**Finding the pressure that gives Ag4Bi (Ccce) a wanted volume per atom**

At which pressure does the volume per atom of Ag4Bi (Ccce) reach 20.994 Å³, within 0.020 Å³? We answer this with PET-MAD-S 1.6 calculations in UPET. Keep in mind that runs can be done at 0, 0.5, 1 and 1.5 GPa and nowhere in between.

The search begins at 0 GPa, which gives 21.417 Å³. Because pressure lowers the volume per atom, a value that is too high points to 1 GPa. That run gives 21.121 Å³. From the last two runs, a linear estimate puts the target at about 1.43 GPa. At 1.5 GPa, the nearest available setting, the result is 20.983 Å³. The result is within the tolerance, so no more runs are needed. The search took three runs.